# Screening of crystals of space group Cmc2_1 by minimum direct gap

Target for this search: a minimum direct gap of 1.9 eV, within 0.1 eV, among 8 crystals of space group Cmc2_1. The candidates are calculated one by one with HISS in the unnamed code. The structures used here are those obtained from a relaxation with HSE06.

The mean atomic mass of each candidate, known beforehand, is given in the table below.

| candidate | mean atomic mass (u) |
|---|---|
| Sr2MgSb2 | 88.61 |
| CdHg2Se2S | 117.27 |
| TaZn2N3 | 58.96 |
| Sr2ZnAsP | 69.30 |
| Zn2GaNO2 | 41.08 |
| Mg2CdSeS2 | 50.69 |
| Ag2SiSe3 | 80.12 |
| Cu2SiS3 | 41.89 |

Among crystals of space group Cmc2_1, a higher mean atomic mass has in earlier results mostly gone with a smaller minimum direct gap, and the selection is made accordingly. First, Mg2CdSeS2 was calculated, giving 3.9 eV. As the value is too high, the search moved to a higher mean atomic mass, choosing Sr2MgSb2 (88.61 u). The calculation gave 1.9 eV. This identifies the crystal in question, and no further candidates were examined.